We search 16 crystals of space group Cmcm for a Young's modulus of 116 GPa, within 10 GPa. Each candidate is calculated in turn with PET-OMAD-S in UPET. The volume per atom of each candidate is known from earlier calculations:

<table>
<tr><th>candidate</th><th>volume per atom (Å³)</th></tr>
<tr><td>AlMoB</td><td>11.462</td></tr>
<tr><td>NbGe2</td><td>16.234</td></tr>
<tr><td>NaLiCrO4</td><td>12.513</td></tr>
<tr><td>RhRu3</td><td>13.334</td></tr>
<tr><td>HfSi</td><td>16.708</td></tr>
<tr><td>LiNbO3</td><td>13.799</td></tr>
<tr><td>Hf3AlN</td><td>16.369</td></tr>
<tr><td>TiSi</td><td>14.527</td></tr>
<tr><td>NaY2CuS4</td><td>20.917</td></tr>
<tr><td>SiGe2</td><td>21.706</td></tr>
<tr><td>ZrSi</td><td>17.284</td></tr>
<tr><td>Ga2Tl2Te3Se</td><td>28.516</td></tr>
<tr><td>ScZrBC2</td><td>11.532</td></tr>
<tr><td>YSi</td><td>21.049</td></tr>
<tr><td>MoO3</td><td>14.106</td></tr>
<tr><td>CaSn</td><td>29.296</td></tr>
</table>

Earlier data on crystals of space group Cmcm show a trend. A larger volume per atom mostly comes with a lower Young's modulus.

The search begins with AlMoB. The calculated Young's modulus is 343 GPa.

This is too high. A crystal with a larger volume per atom is next: SiGe2, with 21.706 Å³. It gives 111 GPa.

That is within the tolerance, so this crystal is the one sought. The search took two runs.